Target for TiC (rock salt): a density of 5.394 g/cm³, within 0.030 g/cm³. I vary the share of C replaced by N and calculate each setting with PET-OMAD-S in UPET 0.3.1. I can only run the calculations at 0, 25, 50, 75 and 100 %.

Run 1, at 50 %, gives 5.293 g/cm³. This falls short of the target. I do not yet know the direction, so the second run is at 0 %. Result: 5.026 g/cm³.

Taking the last two points as a straight line puts the target at roughly 69 %, so I go to 75 %, the nearest setting. It gives 5.415 g/cm³. That is inside the tolerance, and I need no further runs.